**Finding the share of As replaced by P that gives ScAs (rock salt) a target bulk modulus**

To find the share of As replaced by P at which ScAs (rock salt) has a bulk modulus of 98.3 GPa (within 0.5 GPa), I ran a series of PBEsol calculations in Quantum ESPRESSO. The available settings are limited to 0, 25, 50, 75 and 100 %, so the answer has to be taken from among these.

At 100 %, the calculation gives 104.2 GPa. With the first run at the end of the available range giving a value that is too high, all remaining settings lie on one side of it. Of these, 50 % is tried next and gives 98.4 GPa. That is close enough to the target of 98.3 GPa, and the search concludes after two runs.